This search targets a lattice parameter c of 10.62 Å, within 0.02 Å, for HgSnPb2 (Cm), varying the pressure. All runs use PBEsol in VASP. Calculations are available only at the following settings: 0, 1.5, 3, 4.5 and 6 GPa.

At 4.5 GPa, the first run yields 10.54 Å. It is known that pressure usually shortens the lattice parameters. As the value was too low, the search moved to 1.5 GPa, and the result was 10.70 Å.

A straight line through the last two runs reaches the target at about 3.0 GPa. The nearest available setting is 3 GPa, which gives 10.61 Å. This lies within the tolerance of the target value, and the search ends here.